This search looks for an ionisation energy of 4.71 eV, within 0.10 eV, among 15 films that contain nitrogen, calculating one candidate at a time with HSE06 in the unnamed code. From earlier calculations, the candidates have the following mean nearest-neighbour distances:

```
candidate       crystal structure    film  mean nearest-neighbour distance (Å)
Sr2NF(001)                  Fd-3m   5.3 Å                                2.483
Hf2CN4(10-11)               P-3m1   8.5 Å                                1.705
Ca2PN3(001)                  Cmce  16.8 Å                                1.884
ZrZnN2(11-20)                P3m1   4.9 Å                                1.941
CdSiN2(010)                Pna2_1  16.7 Å                                1.847
Ba3ZnN2O(110)              P4/mmm  14.4 Å                                2.265
ZnAlNO(100)                Pca2_1   5.5 Å                                1.783
TaZn2N3(100)               Cmc2_1  14.6 Å                                1.941
ZnCN2(110)                  I-42d   9.3 Å                                1.394
GeN2(001)                    Pa-3  11.7 Å                                1.615
MgZn2N2(10-11)              P-3m1   7.7 Å                                2.070
MgCN2(11-20)             P6_3/mmc   4.9 Å                                1.428
Mg3N2(10-10)             P6_3/mmc  12.0 Å                                2.044
Mg2SbN3(110)               Cmc2_1  15.4 Å                                1.982
CdCN2(11-20)                 R-3m   5.3 Å                                1.467
```

Earlier results for films that contain nitrogen show that a larger mean nearest-neighbour distance mostly goes with a lower ionisation energy. This guides the choice. The first run, on GeN2(001), yields 5.50 eV. Since the result lies above the target, ZnAlNO(100) comes next, with a larger mean nearest-neighbour distance of 1.783 Å. Its value is 6.03 eV. Contrary to the rule, the result for ZnAlNO(100) is further from the target. Other factors besides the mean nearest-neighbour distance play a part, and the search proceeds. A larger mean nearest-neighbour distance should lower the result, so MgZn2N2(10-11) (2.070 Å) follows and gives 4.42 eV. Linear estimate: a mean nearest-neighbour distance of about 2.018 Å. Nearest remaining candidate: Mg3N2(10-10), at 2.044 Å, giving 3.91 eV. The value of Mg3N2(10-10) went the wrong way, so the mean nearest-neighbour distance does not settle the result on its own. The search continues. A smaller mean nearest-neighbour distance should raise the result, so Ca2PN3(001) (1.884 Å) follows and gives 4.71 eV. This crystal fits the target, and no further candidates are needed.